## Finding the strain along [010] under uniaxial stress that gives HfMo2N3 (C2/m) a chosen volume per atom

The target is a volume per atom of 10.61 Å³ for HfMo2N3 (C2/m), with a tolerance of 0.01 Å³. Runs with r2SCAN in VASP 6.6.1 are made at different values of the strain along [010] under uniaxial stress until it is met. Calculations are available only at -1.6, -0.8, 0, +0.8 and +1.6 %.

Starting at +0.8 %, the calculation returns 10.65 Å³.

Because stretching a crystal usually gives it more volume, the search can respond to a value that is too high in a definite way. It continues with 0 %. That run gives 10.61 Å³.

This result is within the tolerance. No further run is needed.